Among 13 point defects in crystals that contain aluminium, we want the one that reaches a maximum gap near the Fermi level of 0.60 eV, within 0.10 eV. We compute the maximum gap near the Fermi level with PBE in VASP, one crystal after another. From earlier calculations we already have the distance to the site's neighbours of each candidate, and we put them in a table.

| candidate | crystal structure | defect | mean distance to neighbours (Å) |
|---|---|---|---|
| AlInP2 | P-4m2 | 12.5% Ge | 2.547 |
| AlAs | wurtzite | Be-doped, cell of 36 atoms | 2.308 |
| AlCuO2 | R-3m | Cd-doped, cell of 28 atoms | 2.238 |
| MnAl2O4 | spinel | Pb-doped, cell of 28 atoms | 2.306 |
| Al2GaN3 | P3m1 | P-doped, cell of 48 atoms | 2.184 |
| RbLaAl2As2 | Pm | Sn-doped, cell of 24 atoms | 2.836 |
| ScAlO3 | R32 | Zn-doped, cell of 40 atoms | 2.131 |
| BaAlSiH | P3m1 | 11.1% P, +0.5% biaxial strain in the (0001) plane | 2.543 |
| AlP | zinc blende | As-doped, cell of 54 atoms | 2.448 |
| AlGa2N3 | Cm | 5.56% S | 2.288 |
| Al2Ga2P3N | C2 | Si-doped, cell of 32 atoms | 2.376 |
| Al2O3 | R-3 | P-doped, cell of 40 atoms | 2.316 |
| GaAlN2 | Cm | B-doped, cell of 36 atoms | 1.672 |

If we look at earlier results for point defects in crystals that contain aluminium, a larger distance to the site's neighbours mostly comes with a smaller maximum gap near the Fermi level. We choose the next candidate with that in mind.

The first candidate is As-doped AlP, which gives 1.61 eV. That lands too high. We choose BaAlSiH with 11.1% P, which has a larger distance to the site's neighbours of 2.543 Å, and get 0.67 eV. This crystal meets 0.60 eV, and we need to look no further.